Which of 9 crystals of space group Pmmm that contain platinum has a maximum atomic spin moment of 2.796 μB, within 0.050 μB? We calculate the maximum atomic spin moment one candidate at a time with AM05 in SIESTA. We used structures previously relaxed at the PBEsol level.

We start from the density of states near the Fermi level of the candidates, as found in earlier calculations.

| candidate | DOS within 0.2 eV of the Fermi level (states/eV per atom) |
|---|---|
| Co2PdPt | 1.209 |
| CoNiPt2 | 1.185 |
| Fe2PdPt | 0.645 |
| Fe3Ni4Pt | 0.866 |
| MnFe3Pd2Pt2 | 1.136 |
| Mn2PdPt | 0.467 |
| MnPd2Pt2Ru3 | 1.204 |
| MnCo3Pd2Pt2 | 1.537 |
| Fe3Pd4Pt | 0.807 |

We are guided by a trend from earlier results for crystals of space group Pmmm that contain platinum: a higher density of states near the Fermi level mostly comes with a smaller maximum atomic spin moment.

The first result, for Fe2PdPt, is 2.866 μB. The value is above the target. The next candidate should have a higher density of states near the Fermi level. Fe3Ni4Pt has 0.866 states/eV per atom, and it gives 2.788 μB. This crystal is the one we were looking for, and the search ends here after two runs.